A maximum zone-centre phonon frequency without LO shift of 148 cm⁻¹, to within 5 cm⁻¹, is sought among 9 crystals of the NiAs type. One candidate at a time is calculated with PBE in the unnamed code.

Earlier calculations have given the volume per atom for every candidate. These values are collected below.

```
candidate  volume per atom (Å³)
InSn                     29.994
CuBi                     21.953
AuSn                     23.875
NiSe                     15.481
HfN                      11.782
ZnS                      16.823
NiS                      13.382
CuSn                     19.341
MnSe                     19.141
```

The choice is guided by earlier results for crystals of the NiAs type, in which the maximum zone-centre phonon frequency without LO shift is mostly lower where the volume per atom is larger. Starting with NiS, the result is 273 cm⁻¹. Since the result is too high, a larger volume per atom is required. The candidate ZnS (16.823 Å³) gives 280 cm⁻¹. With ZnS, the distance to the target increases, so the volume per atom cannot be the only relevant quantity. The search is carried on. As the value lies above the target, CuBi is selected, having a larger volume per atom of 21.953 Å³. It gives 185 cm⁻¹. A straight line through the last two results puts the target at a volume per atom of about 23.951 Å³. Of the candidates left, AuSn comes nearest, at 23.875 Å³. It gives 145 cm⁻¹. The target, 148 cm⁻¹, is met by this crystal, which is therefore the one sought.